Search among single layers for a target electron affinity

Target: an electron affinity of 4.62 eV, within 0.05 eV. Candidates: 12 single layers. Each is calculated with LDA in PySCF, one at a time. The geometries used here come from a prior rev-vdW-DF2 relaxation.

The band gap of each candidate is known from earlier calculations:

```
candidate   band gap (eV)
PbBi2Te4              1.0
GeSnTe2               0.7
MoCl3                 0.2
GeI2                  2.1
Ge2Sb2S5              0.6
GeC                   2.0
Ge2SeS                1.2
GeSnBi4Te8            0.7
GaTe                  1.4
MoSe2                 1.5
PbSb2Te4              0.7
Ag2ReCl6              0.4
```

Among single layers, earlier results link a larger band gap to a smaller electron affinity in most cases. We use this to choose.

The first candidate is MoSe2. Its electron affinity comes out at 3.87 eV. The value is below the target, so we pick a smaller band gap. PbBi2Te4 has 1.0 eV and gives 4.62 eV. That is within the tolerance, so this crystal is the one sought. The search took two runs.